For TaFeSb (half-Heusler), the share of Sb replaced by Bi is sought at which the lattice parameter a equals 6.0105 Å to within 0.0060 Å. The lattice parameter a is calculated with r2SCAN using VASP. The accessible settings are limited to 0, 25, 50, 75 and 100 %, and the answer is therefore confined to these values.

The initial run at 0 % returned 5.9167 Å. Because the first run was made at the extreme setting and its result was too low, the search can proceed in one direction only. The run at 50 % followed and gave 5.9780 Å. A straight line through the last two runs reaches the target at about 77 %. The nearest available setting, 75 %, gave 6.0091 Å. The result agrees with the target of 6.0105 Å within the tolerance, so no further runs are needed. The search took three runs.